The question here is which of 13 crystals that contain zinc has a maximum zone-centre phonon frequency without LO shift of 483.01 cm⁻¹ to within 10.00 cm⁻¹. We calculate the maximum zone-centre phonon frequency without LO shift candidate by candidate with PBE, using GPAW.

For reference, the table below lists the mean nearest-neighbour distance of each candidate, taken from earlier calculations.

```
candidate     structure  mean nearest-neighbour distance (Å)
ZnGeO3              R-3                                 1.93
LiZnAs     half-Heusler                                 2.59
CdZnS2              R3m                                 2.41
ZnSnAsP            Pmm2                                 2.47
MgZnF4             Cmmm                                 2.03
MgZn5O6            P31m                                 2.00
ZrZn3        Cu3Au type                                 2.87
ZnCd2S3            P3m1                                 2.46
ZnCo2Ge         Heusler                                 2.49
MgZn2Se2S         I-4m2                                 2.45
ZnAl               R-3m                                 2.77
ZnHgS2           P6_3mc                                 2.42
ZnTe          rock salt                                 2.88
```

Earlier work on crystals that contain zinc shows that their mean nearest-neighbour distance and maximum zone-centre phonon frequency without LO shift mostly move in opposite directions: a larger mean nearest-neighbour distance tends to mean a lower maximum zone-centre phonon frequency without LO shift. This informs our choice.

For ZnGeO3, the first candidate, we obtain 662.92 cm⁻¹.

Being above the target, this calls for a candidate with a larger mean nearest-neighbour distance. CdZnS2, at 2.41 Å, gives 309.74 cm⁻¹.

This is too low, so we turn to a crystal with a smaller mean nearest-neighbour distance: MgZnF4, whose mean nearest-neighbour distance is 2.03 Å. It gives 488.64 cm⁻¹.

This is close enough to 483.01 cm⁻¹ to satisfy the tolerance, and we take this crystal as the result.